The target is a mean nearest-neighbour distance of 2.5420 Å, within 0.0200 Å. There are 10 crystals of space group I4mm to choose from. Candidates are calculated one by one, using MACE-MPA-0 in MACE. The table below shows the known mean atomic mass of each candidate.

```json
[
  {"candidate": "BaNi2SiGe", "mean atomic mass (u)": 71},
  {"candidate": "Ba3ZrHfO7", "mean atomic mass (u)": 66},
  {"candidate": "CoNiPtSi6", "mean atomic mass (u)": 53},
  {"candidate": "ScIrSi3", "mean atomic mass (u)": 64},
  {"candidate": "GdAl3Au", "mean atomic mass (u)": 87},
  {"candidate": "BaSrTi2O6", "mean atomic mass (u)": 42},
  {"candidate": "Sr3VMoO7", "mean atomic mass (u)": 43},
  {"candidate": "HfTi2CN2", "mean atomic mass (u)": 52},
  {"candidate": "W3MoO12", "mean atomic mass (u)": 52},
  {"candidate": "YTlPdO4", "mean atomic mass (u)": 66}
]
```

For crystals of space group I4mm, earlier results link two properties. When the mean atomic mass is higher, the mean nearest-neighbour distance is mostly larger. The search follows this trend. The first calculation is for W3MoO12. It gives a mean nearest-neighbour distance of 1.8675 Å. This lies below the target. A higher mean atomic mass should help. BaNi2SiGe is taken next, with a mean atomic mass of 71 u. The result is 2.5366 Å. The search ends here. This crystal is the one sought.